Finding the biaxial strain in the (001) plane at which Ga3SbS4 (I4/mmm) reached a chosen density

For Ga3SbS4 (I4/mmm), we looked for the biaxial strain in the (001) plane at which the density was 5.02 g/cm³, give or take 0.01 g/cm³. We ran r2SCAN in VASP 6.6.1 at one setting after another. We could only run calculations at -4.5, -3, -1.5 and 0 %, so we limited the search to these settings.

We began with a run at 0 %, which gave 4.83 g/cm³.

We were too low at this stage. Since stretching a crystal usually lowers its density, we moved to -1.5 %, on the side that should correct this. That run gave 4.92 g/cm³.

The last two runs defined a straight line, which met the target at about -3.2 %. We chose -3 % as the nearest setting, and it gave 5.02 g/cm³.

This met the target of 5.02 g/cm³ within the tolerance, so we stopped.

The following table summarizes each run described above, from the first to the last.

| strain (%) | density (g/cm³) |
|---|---|
| 0 | 4.83 |
| -1.5 | 4.92 |
| -3 | 5.02 |